At which biaxial strain in the (0001) plane does the density of ScAl3C3 (P6_3/mmc) reach 3.270 g/cm³, within 0.008 g/cm³? This section answers the question with PBEsol calculations in GPAW 26.7.0. Calculations are available only at 0, +0.75, +1.5 and +2.25 %.

At 0 %, the starting point, the value is 3.332 g/cm³. It is known that stretching a crystal usually lowers its density. Given a result that is too high, the search continued with +1.5 %, which gave 3.256 g/cm³. The runs at 0 % and +1.5 % fall on either side of the target. A run at +0.75 %, between the two, gives 3.294 g/cm³. Between +0.75 % and +1.5 % no further setting is available, and neither of their results lies within the tolerance of the target value. The target, 3.270 g/cm³, would be reached at about +1.22 % on a straight line between them. The closest result is that of +1.5 %, 3.256 g/cm³.

The table that follows gives each run from the preceding description in chronological order.

| strain (%) | density (g/cm³) |
|---|---|
| 0 | 3.332 |
| 1.5 | 3.256 |
| 0.75 | 3.294 |